This search concerns Al2PN (P3m1). We want the pressure at which its minimum optical phonon frequency is 51.1 cm⁻¹, within 3.0 cm⁻¹. All runs use PBE in Quantum ESPRESSO. Pick the setting from this list: 0, 5, 10, 15 and 20 GPa. Other values cannot be run.

First we calculate at 0 GPa. This gives 81.9 cm⁻¹. The result of the first run, at an end setting, is too high. This leaves settings on one side only. So 5 GPa is the next choice. It gives 73.0 cm⁻¹.

We draw a straight line through the last two results. It meets the target at about 17.3 GPa. We run at 15 GPa, the closest setting we have, and get 49.0 cm⁻¹. This lies within the tolerance. The search took three runs.